# Finding a crystal with a given Debye temperature among crystals that contain magnesium

Among 12 crystals that contain magnesium, which one has a Debye temperature of 188.5 K, within 20.0 K? Calculations with PBEsol in VASP 6.6.1 check one candidate at a time.

Each candidate's mean atomic mass is known in advance. It is given below.

```
candidate              mean atomic mass (u)
MgNiBi (half-Heusler)                  97.3
CsMgBi (P4/nmm)                       122.1
MgZnO2 (Cmmm)                          30.4
MgHg2S3 (I-4m2)                        86.9
Mg4CdSe4S (Imm2)                       55.8
Lu3MgO (Pm-3m)                        113.0
Mg2C (antifluorite)                    20.2
Mg4Te3S (Cm)                           64.0
Mg3HgSe2S2 (Cmm2)                      61.9
MgCo3C (Pm-3m)                         42.6
MgSiSe3 (R-3)                          57.9
MgCdO2 (R3m)                           42.2
```

The rule for crystals that contain magnesium is simple. A higher mean atomic mass mostly comes with a lower Debye temperature. So mean atomic mass guides the search. We begin with Mg4CdSe4S and get 235.6 K. Too high. Next is Mg4Te3S, whose mean atomic mass is higher (64.0 u). The result is 199.3 K. The result meets 188.5 K. This is the crystal we sought, found after two runs.